Our target is a minimum direct gap of 1.46 eV for Zn2SeS (P3m1), within 0.01 eV, and the setting to vary is the strain along [0001] under uniaxial stress. Each run is a PBEsol calculation in VASP. Only certain settings are open to the calculations here, namely -2.25, -1.5, -0.75 and 0 %.

Starting at -0.75 %, we obtain 1.50 eV.

So far the value is too high, and with a single run there is no telling which direction helps. At -1.5 %, the second run gives 1.54 eV.

The linear estimate from the two latest runs is about 0.00 %. Running at 0 %, the nearest possible setting, gives 1.46 eV.

That lies within the tolerance, and no further runs are needed.